This section determines the pressure at which CeO2 (fluorite) attains a density of 7.10 g/cm³, with a tolerance of 0.02 g/cm³. All runs use PET-OMat-S in UPET. The settings open to calculation are 0, 2.5, 5 and 10 GPa.

The first run, at 0 GPa, gives 7.01 g/cm³.

The value so far is too low. It is known that pressure raises the density. The next setting is therefore 5 GPa, on the side this points to. It gives 7.20 g/cm³.

The last two runs define a straight line. It meets the target at roughly 2.4 GPa, so the next run is at 2.5 GPa. The value is 7.11 g/cm³.

This value is close enough to the target of 7.10 g/cm³. No further run is needed.